We seek, among 8 films with (11-20) faces, a crystal with an electron affinity of 3.718 eV to within 0.030 eV. Each candidate is calculated in turn with PBE, using SIESTA 5.4.2. Before these calculations were made, the structures had been relaxed with a different method, LDA. Previous calculations have already established the band gap of the candidates, and these values are listed here.

```
candidate          crystal structure   film  band gap (eV)
LaYO3(11-20)                   P-3m1  5.6 Å            2.8
Si2Ge5C(11-20)                  P3m1  9.4 Å            0.2
ZnHgTeSe(11-20)                  R3m  6.4 Å            1.6
Si2GeSnC2(11-20)                P3m1  3.5 Å            0.6
GaAgO2(11-20)                   P3m1  4.6 Å            1.2
Ge2SnTe2Se(11-20)               P3m1  4.1 Å            0.7
Ge3C(11-20)                      R3m  3.6 Å            0.5
AlInSbAs(11-20)                 P3m1  8.5 Å            1.1
```

Earlier results for films with (11-20) faces show that those with a larger band gap mostly have a smaller electron affinity. This guides the choice among the candidates.

For the first candidate, LaYO3(11-20), the electron affinity is found to be 0.750 eV. The value is below the target, and the next candidate is therefore Ge2SnTe2Se(11-20), whose band gap of 0.7 eV is smaller. Its result is 3.737 eV. The value lies within the tolerance, so this is the crystal the search was meant to find.